Dependence of the volume per atom of SnPb6S7 (R-3) on strain along [11-20] under uniaxial stress

Sought: the strain along [11-20] under uniaxial stress that gives SnPb6S7 (R-3) a volume per atom of 25.35 Å³ ± 0.01 Å³. Method: PET-OMAD-S. Program: UPET. Calculations are available only at -3, -2, -1 and 0 %.

Run 1: -3 %, result 25.20 Å³. It is known that stretching a crystal usually gives it more volume. As the value so far is too low, the search continued with -1 %. The result was 25.35 Å³. This is within the tolerance of the target, and the search ends.